# A target effective electron mass among crystals that contain lead

The task is to find which of 10 crystals that contain lead has an effective electron mass of 0.04 mₑ, within 0.01 mₑ. The effective electron mass is calculated for one candidate at a time, with HSE06 in the unnamed code. For reference, the table lists the minimum direct gap of each candidate, taken from earlier calculations.

```
candidate,structure,minimum direct gap (eV)
PbTe,rock salt,1.181
PbSe,rock salt,0.780
Sr3PbO4,Pm-3m,2.171
SiSnPb2P4,I-4,0.788
CaPbO3,R-3,3.182
Hg3PbTe4,P-43m,1.139
CdPbO3,R-3,1.262
SiPb2O4,I4/mmm,2.953
MgBePb2As4,I-4,0.378
NiPbO2,Cmcm,2.641
```

Within crystals that contain lead, those with a larger minimum direct gap have in earlier results mostly shown a larger effective electron mass, so the minimum direct gap serves as a guide when choosing among the candidates. For the first candidate, PbSe, the calculation gives 0.15 mₑ. The value is too high. A smaller minimum direct gap should help, so we take MgBePb2As4, whose minimum direct gap is 0.378 eV, and obtain 0.04 mₑ. This crystal satisfies the target of 0.04 mₑ, which ends the search.